## Which of the crystals that contain chromium meets the maximum atomic spin moment requirement

Which of 11 crystals that contain chromium has a maximum atomic spin moment of 3.11 μB, within 0.06 μB? To answer this, the maximum atomic spin moment is calculated with PBEsol in Quantum ESPRESSO for one candidate after another. Earlier calculations give the volume per atom of each candidate, as listed below.

```
candidate    structure  volume per atom (Å³)
CrP2            P6/mmm                12.575
KCrS2             R-3m                19.586
YCrO3             Pnma                10.753
LiCrTe2          P-3m1                22.199
Zr3Ta2CrC6        P3m1                11.343
MnCrB7C             Pm                 7.064
CrPtO2            C2/m                10.728
Hf4TiCrC2N4       Amm2                11.004
CrCoBr4           Cmmm                22.498
CrPdSb2          P-3m1                19.961
CrO2          P4_2/mnm                 9.310
```

In earlier results for crystals that contain chromium, the volume per atom and the maximum atomic spin moment mostly rise together, so that a larger volume per atom tends to mean a larger maximum atomic spin moment. The candidates are picked with this in mind.

First, YCrO3 is calculated, giving 2.32 μB.

This is too low, so the next candidate has a larger volume per atom: KCrS2, whose volume per atom is 19.586 Å³. It gives 2.73 μB.

Since the value is too low, the next choice is LiCrTe2, with a larger volume per atom of 22.199 Å³. The result is 3.01 μB.

That is too low. A candidate with a larger volume per atom is needed, so CrCoBr4 (22.498 Å³) comes next and gives 3.11 μB.

With this result, the search for a crystal near 3.11 μB is complete.